Target minimum direct gap within crystals of three elements

The task is to find, among 11 crystals of three elements, one whose minimum direct gap is 1.82 eV within 0.06 eV. Calculations use r2SCANh in VASP, one crystal at a time. The geometries come from an earlier relaxation with PBE+D3(BJ).

Already available for all candidates is the mean atomic mass:

| candidate | structure | mean atomic mass (u) |
|---|---|---|
| Al2SeS | R3m | 41.25 |
| W4Se5S3 | Pm | 102.20 |
| SnSeS | P3m1 | 76.58 |
| VAsO5 | P-1 | 29.41 |
| Al2TeSe | R3m | 65.13 |
| Zn2PI | P3m1 | 72.16 |
| CdHgI4 | P-4m2 | 136.77 |
| In2SeS | R3m | 85.17 |
| Ge2CO2 | I-4m2 | 37.85 |
| Zn2AsI | P3m1 | 83.15 |
| Zn2SbI | P3m1 | 94.86 |

Guide for crystals of three elements, from earlier results: a higher mean atomic mass mostly comes with a smaller minimum direct gap.

1. The search starts with VAsO5, which gives 2.49 eV.
2. That is too high, so a crystal with a higher mean atomic mass is next: Al2SeS, at 41.25 u. It gives 3.41 eV.
3. The rule of thumb fails for Al2SeS, whose result moved off target. Since mean atomic mass is not all that counts, more candidates follow. Since the result is too high, W4Se5S3 comes next. Its mean atomic mass of 102.20 u is higher. The calculation gives 1.81 eV.

This is the crystal the search was for, and no further candidate is checked.